Search over biaxial strain in the (001) plane for a target strain normal to the plane in La2AlRuO6 (I4/m)

The objective was a strain normal to the plane of -0.8 % (tolerance 0.1 %) for La2AlRuO6 (I4/m), adjusted through the biaxial strain in the (001) plane. Runs were done in VASP 6.6.1 with PBEsol. Runs were possible only at -1, -0.5, +0.5 and +1 %.

The starting point was -1 %. The result was 0.8 %. It was known that a crystal that is stretched in a plane usually gets thinner across it. As the current value was too high, the search moved to -0.5 %, which gave 0.4 %. By linear estimate from the two latest runs, the target lay near +1.00 %. The next run used +1 % and gave -0.8 %. The tolerance was met, and the search ended here.